# Control of the strain normal to the plane of CoNiSi2 (Pmc2_1) through the biaxial strain in the (001) plane

To find the biaxial strain in the (001) plane that gives CoNiSi2 (Pmc2_1) a strain normal to the plane of 0.86 % within 0.09 %, I ran a series of PBEsol calculations with VASP 6.6.1. Only a fixed set of settings could be run, namely -1, -0.5, +0.5 and +1 %.

I began at +1 %, which gave -0.84 %.

The last result was too low, and because a crystal that is stretched in a plane usually gets thinner across it, the following run used -0.5 %. It returned 0.42 %.

According to a linear estimate, the target lies at about -1.02 %. The run at -1 %, as close to this as the settings allow, gave 0.89 %.

Since this value lies within the tolerance, no further runs were needed, and the search took three runs in total.